The task is to find the pressure that gives Be4Te3Se (P-4m2) a lattice parameter c of 10.7713 Å within 0.0200 Å. Each run is a PET-OMAD-S calculation in UPET. The set of possible settings is fixed: 0, 2, 4 and 6 GPa.

Starting at 0 GPa, the result is 10.9692 Å. So far the value is too high. The next setting follows from the fact that pressure usually shortens the lattice parameters, which points to 2 GPa. Its result is 10.8583 Å.

Linearly, the last two runs point to about 3.6 GPa. The nearest setting is 4 GPa, and the calculation there gives 10.7601 Å. That is within the tolerance, so the search stops here.